Among 15 crystals of space group I4/m, I search for a volume per atom of 19.06 Å³ within 0.30 Å³, using MACE-MPA-0 in MACE for one candidate after another.

For all candidates, the mean atomic mass is known in advance:

| candidate | mean atomic mass (u) |
|---|---|
| SnO2 | 50 |
| HfRuPb2O6 | 79 |
| Sr2TiNbO6 | 41 |
| Ba4PbO5 | 84 |
| BaPt4Si4 | 114 |
| Sr2ZrNbO6 | 46 |
| La2SnPbO6 | 70 |
| La2ScTiO6 | 47 |
| PbZrO3 | 69 |
| LaLu2AlO6 | 61 |
| KIr4O8 | 72 |
| Sr2LiReO6 | 46 |
| Tl2Te5 | 150 |
| Ba4SrO5 | 72 |
| Sr2HfNbO6 | 54 |

For crystals of space group I4/m, a higher mean atomic mass has mostly gone with a larger volume per atom in earlier results, and this guided my choice.

I start with Sr2ZrNbO6, whose volume per atom comes out at 13.96 Å³.

To bring the value up, I pick KIr4O8, with a higher mean atomic mass (72 u), and get 12.64 Å³.

Contrary to the rule of thumb, KIr4O8 took the value further from the target. The mean atomic mass clearly does not decide everything, and I go on. To bring the value up, I pick BaPt4Si4, with a higher mean atomic mass (114 u), and get 18.94 Å³.

With this result, the search is complete. This is the crystal I was after.